Tuning the mean nearest-neighbour distance of Rb2Te (P6_3/mmc) through the pressure

Using LDA in VASP 6.6.1, we seek the pressure for which the mean nearest-neighbour distance of Rb2Te (P6_3/mmc) comes to 3.342 Å, allowing a tolerance of 0.010 Å. Because the runs could be performed only at 0, 1.5, 3, 4.5 and 6 GPa, the search for the wanted value is restricted to these settings.

The first run, at 0 GPa, gives 3.546 Å. The value so far was too high. Because pressure usually brings the atoms closer together, the next run used 3 GPa, which gave 3.396 Å. Drawing a straight line through the last two results places the target near 4.1 GPa. The run at 4.5 GPa, the nearest possible setting, gives 3.346 Å. This lies within the tolerance, so the search ends here.